The minimum direct gap of C (diamond) is to be brought to 5.612 eV, within 0.008 eV, by choosing the biaxial strain in the (001) plane. The calculations use ABINIT 10.8.3 with PBE. Calculations can be done at -2.25, -1.5, -0.75 and 0 % and at no other setting.

At −2.25 %, the first run gives 5.459 eV. A value that is too low at the outermost setting leaves a single direction open. The search therefore continues with −0.75 % and obtains 5.560 eV. A linear estimate from the last two runs puts the target at about +0.02 %. The nearest available setting, 0 %, gives 5.610 eV. This agrees with 5.612 eV to within the tolerance, and the search is complete.